**Which crystal fits? A target density among crystals that contain molybdenum**

Which of 12 crystals that contain molybdenum has a density of 6.88 g/cm³, within 0.20 g/cm³? We calculate the density for one candidate at a time. Each run uses PET-OMat-S in UPET 0.3.1.

The mean atomic mass is already known for each candidate. The table lists it.

| candidate | structure | mean atomic mass (u) |
|---|---|---|
| HfMo2Si2 | I4/mmm | 85 |
| Cr3Mo3Si2 | R32 | 63 |
| Ta4Nb3MoC6 | Pm | 84 |
| WMo7 | P2/m | 107 |
| TiTaMo2 | P4/mmm | 105 |
| TiMoCN | P4/mmm | 42 |
| TiAl2Mo | I4/mmm | 49 |
| HfTa2Mo3C6 | Pm | 75 |
| Ta3WMo2 | Amm2 | 153 |
| Ti4MoC5 | R-3m | 35 |
| TiMo4 | I4/m | 86 |
| MoSi | Cmmm | 62 |

For crystals that contain molybdenum, earlier results link two properties. A higher mean atomic mass mostly comes with a higher density. We pick candidates with this in mind.

The first candidate is TiMo4. Its density comes out as 9.10 g/cm³. Too high. We move to a lower mean atomic mass and choose MoSi (62 u). The result is 7.07 g/cm³. The result is close enough to the target. This crystal is the answer.